A target surface energy among films that contain tungsten

Which of 12 films that contain tungsten has a surface energy of 2.72 J/m², within 0.10 J/m²? We calculate the surface energy for one candidate at a time with LDA in SIESTA. Previous calculations provide the mean nearest-neighbour distance of each candidate. The table lists them.

```
candidate	crystal structure	film	mean nearest-neighbour distance (Å)
WP(100)	Pnma	8.5 Å	2.4219
SrWO4(001)	I4_1/a	8.9 Å	1.9035
TaW2(001)	Fmmm	6.7 Å	2.7179
SrW2O6(010)	C2/m	17.6 Å	1.9371
IrWO4(010)	Cmmm	13.4 Å	1.9415
TiWO4(100)	P-42_1m	9.6 Å	1.8804
WMo2(001)	Fmmm	6.7 Å	2.6479
WO2(100)	rutile	9.9 Å	1.9235
WN(10-10)	wurtzite	10.1 Å	1.9773
HfWO4(100)	P4/nmm	3.5 Å	1.9665
W2Mo(001)	Fmmm	6.7 Å	2.6524
Nb2WMo2(100)	C2/m	13.0 Å	2.6468
```

Among films that contain tungsten, a larger mean nearest-neighbour distance has mostly gone with a higher surface energy in earlier results. The search uses this to choose candidates. Starting with TiWO4(100), we get 1.41 J/m². We need a higher value and therefore a larger mean nearest-neighbour distance. The next candidate, WP(100) (2.4219 Å), yields 2.78 J/m². This crystal meets the target of 2.72 J/m², and the search stops here.